The mean nearest-neighbour distance of Cu3Ag3SnSb (Pmm2) is to be brought to 2.7248 Å, within 0.0040 Å, by choosing the pressure. The calculations use VASP 6.6.1 with PBE. Calculations can be done at 0, 4, 8 and 16 GPa and at no other setting.

Starting at 0 GPa, the result is 2.7995 Å. It is known that pressure usually brings the atoms closer together. With the current value too high, the search continues at 8 GPa, which yields 2.7632 Å.

A straight line through the last two runs reaches the target at about 16.5 GPa. The nearest setting available is 16 GPa, which gives 2.7226 Å. With this value the target of 2.7248 Å is met, and no further run is needed.